The goal is a Fermi velocity of 1.008 ×10⁵ m/s, within 0.010 ×10⁵ m/s. The candidates are 8 crystals that contain terbium. We calculate them one after the other with PBE, using VASP.

We already know the volume per atom of every candidate from earlier calculations:

| candidate | volume per atom (Å³) |
|---|---|
| TbSe (rock salt) | 25.18 |
| TbN (rock salt) | 14.78 |
| TbInAu2 (Heusler) | 21.83 |
| TbTe (WC type) | 31.35 |
| TbBi (rock salt) | 32.82 |
| TbS (rock salt) | 22.00 |
| TbO (rock salt) | 14.48 |
| TbTe (rock salt) | 30.94 |

We use a trend from earlier results. In crystals that contain terbium, a larger volume per atom usually comes with a lower Fermi velocity. Candidate 1 is TbInAu2. We get a Fermi velocity of 2.435 ×10⁵ m/s. Too high. We move to a larger volume per atom and choose TbBi, whose volume per atom is 32.82 Å³. The result is 0.651 ×10⁵ m/s. The linear estimate for the volume per atom is about 30.62 Å³. No crystal left matches it exactly. TbTe (rock salt) comes closest with 30.94 Å³ and gives 0.983 ×10⁵ m/s. Too low. We move to a smaller volume per atom and choose TbSe, whose volume per atom is 25.18 Å³. The result is 0.999 ×10⁵ m/s. This matches the target of 1.008 ×10⁵ m/s. The search ends here.